We want to find the pressure at which ZnHgSeS (R3m) has a volume per atom of 23.38 Å³, give or take 0.07 Å³. The runs use SevenNet-l3i5+D3(BJ) in SevenNet. You can choose from 0, 1, 2 and 4 GPa. Other settings cannot be run.

To begin, we calculate at 0 GPa. The result is 24.15 Å³. We know that pressure lowers the volume per atom. With the current value too high, the workflow steps to 1 GPa and obtains 23.73 Å³. Drawing a straight line through the last two points puts the target near 1.8 GPa. We run at 2 GPa, the closest setting we can use, and get 23.36 Å³. This is within the tolerance of the target, so the search stops here.